Screening crystals of the WC type for a given Fermi velocity

Which of 9 crystals of the WC type has a Fermi velocity of 3.75 ×10⁵ m/s, within 0.30 ×10⁵ m/s? Candidates are calculated one at a time with LDA in CP2K. The following table gives the volume per atom of every candidate. These values come from earlier calculations.

```
candidate	volume per atom (Å³)
VAl	13.7
PbSb	27.5
GaP	16.8
InP	20.7
PbAs	23.5
MnFe	9.8
PbBi	29.3
GaN	9.8
NiCu	10.5
```

For crystals of the WC type, earlier results indicate that the Fermi velocity is mostly higher when the volume per atom is larger. This rule guided the next choice. For the first candidate, PbAs, the result is 9.88 ×10⁵ m/s. The value exceeds the target. Next is NiCu, whose volume per atom is smaller, at 10.5 Å³. The result is 4.10 ×10⁵ m/s. The value is above the target, and MnFe, with a smaller volume per atom of 9.8 Å³, is tried next. It gives 3.62 ×10⁵ m/s. This crystal is therefore the one that was looked for.